# Setting the mean nearest-neighbour distance of WSeS (R3m) by pressure

Target: a mean nearest-neighbour distance of 2.4478 Å, within 0.0007 Å, for WSeS (R3m). Setting varied: pressure. Method: PBE+D3(BJ) in VASP. Calculations are available only at 0, 1, 2 and 3 GPa.

Starting at 0 GPa, the value is 2.4525 Å. So far the result is too high. Because pressure usually brings the atoms closer together, the search moves to 2 GPa. The result there is 2.4458 Å. The linear estimate from the last two runs is about 1.4 GPa. The closest setting available is 1 GPa, which gives 2.4491 Å. No setting meets the tolerance. The results for 1 GPa and 2 GPa bracket the target of 2.4478 Å, but neither lies within tolerance. The closest is 1 GPa, at 2.4491 Å. A straight line between the two results reaches 2.4478 Å at about 1.4 GPa.